The question considered here is which pressure brings the volume per atom of Na2SnPbO4 (P-6m2) to 15.7 Å³, to within 0.1 Å³. It is answered by calculations in CP2K with PBE. Runs were possible at 0, 2.5, 5 and 10 GPa only, and the discussion below is confined to these settings.

A first run is made at 10 GPa, yielding 14.8 Å³. At 2.5 GPa, the calculation gives 16.2 Å³. This setting was selected because the preceding value was too low and because pressure lowers the volume per atom. Drawing a straight line through the two most recent results, the target would be met at approximately 5.2 GPa. The calculation is therefore made at 5 GPa, the nearest available setting, and gives 15.7 Å³. The deviation from the target is within the tolerance. The search is accordingly complete after three runs.